The aim is to find the biaxial strain in the (001) plane for which Ga4AsP3 (P-4m2) has a volume per atom of 20.03 Å³, to within 0.03 Å³. Calculations with LDA, carried out in VASP, serve this purpose. For this purpose, computations are limited to the values -2.4, -1.6, -0.8 and 0 %.

An initial calculation at -1.6 % yields 19.86 Å³. The result so far is too low. The relation that stretching a crystal usually gives it more volume determines the side on which the search continues, and the calculation at 0 % yields 20.22 Å³.

A linear estimate based on the last two results places the target near -0.84 %. The run is therefore made at -0.8 %, the closest available setting, and yields 20.04 Å³. With this result the target of 20.03 Å³ is met within the tolerance, and the search is complete.